For Co (fcc), the aim is a mean nearest-neighbour distance of 2.75 Å, within 0.01 Å, and the share of Co replaced by Pt needed for it is sought through calculations with OFR2 in VASP. Runs could be performed at 0, 12.5, 50, 87.5 and 100 % and at no other settings.

At 100 %, the first run yields 2.78 Å. With the first run placed at the extreme end of the range and its result too high, the search could only move in one direction. 50 % was therefore tried next, giving 2.63 Å. The last two runs, joined by a straight line, point to about 90 %. The closest available setting, 87.5 %, gives 2.75 Å. That result is within the tolerance, and no further runs were needed.